The question was at which biaxial strain in the (001) plane the volume per atom of HfTiO4 (P2_1) would come to 10.23 Å³, with a tolerance of 0.02 Å³. Calculations with PBEsol in VASP were used to answer it. Runs could be carried out only at -1.6, -0.8, 0, +0.8 and +1.6 %.

The first run, at 0 %, gave 10.41 Å³. The next setting followed from physics: stretching a crystal usually gives it more volume. As the value was too high, we ran −0.8 %, which gave 10.31 Å³. From the last two runs, a linear estimate placed the target near −1.44 %. We used the closest available setting, −1.6 %, and obtained 10.22 Å³. This was close enough to the target, and we stopped the search at that point.